The task is to find the strain along [1-100] under uniaxial stress at which TiNiO3 (R-3) has a density of 4.967 g/cm³, within 0.005 g/cm³. The calculations use rigid-ion Morse in LAMMPS 22 Jul 2025. The available settings are limited to -2.4, -1.2, 0, +1.2 and +2.4 %.

The search begins at 0 %, which gives 4.938 g/cm³. So far the value is too low. It is known that stretching a crystal usually lowers its density. This points to −2.4 % as the next setting. The result is 4.990 g/cm³. The linear estimate from the last two runs is about −1.3 %. The next run uses the nearest available setting, −1.2 %, and gives 4.964 g/cm³. This is within the tolerance of the target. The search ends with three runs in total.